# Selecting from crystals of space group Pm-3m by volume per atom

Among 15 crystals of space group Pm-3m, we seek one with a volume per atom of 13.11 Å³ (within 0.80 Å³). Candidates are calculated singly, with PBE in VASP 6.6.1, until one meets this. The table below gives the mean atomic mass of each candidate, which is known in advance.

| candidate | mean atomic mass (u) |
|---|---|
| Rb4O | 71.6 |
| MnBr4 | 74.9 |
| Mg3ZrN3 | 29.5 |
| Si4P | 28.7 |
| GaOs4 | 166.1 |
| LiAg4 | 87.7 |
| NbBe3As | 39.0 |
| TaF4 | 51.4 |
| Hf2H3 | 72.0 |
| ZnBe3Se | 34.3 |
| RhB4 | 29.2 |
| Cd3Te5 | 121.9 |
| HfTi3N4 | 47.3 |
| VPt3Si | 132.9 |
| C3BrN | 26.0 |

Earlier results for crystals of space group Pm-3m show that those with a higher mean atomic mass mostly have a larger volume per atom. This guides the choice of the next candidate.

For the first candidate, Rb4O, the volume per atom comes out at 46.90 Å³.

That is too high, so the next candidate is a crystal with a lower mean atomic mass: C3BrN, whose mean atomic mass is 26.0 u. It gives 9.87 Å³.

Assuming a straight line through the last two results gives an estimated mean atomic mass of 30.0 u. Of the candidates still open, Mg3ZrN3, with 29.5 u, is closest. It gives 12.71 Å³.

This crystal meets the requirement, and the search is complete.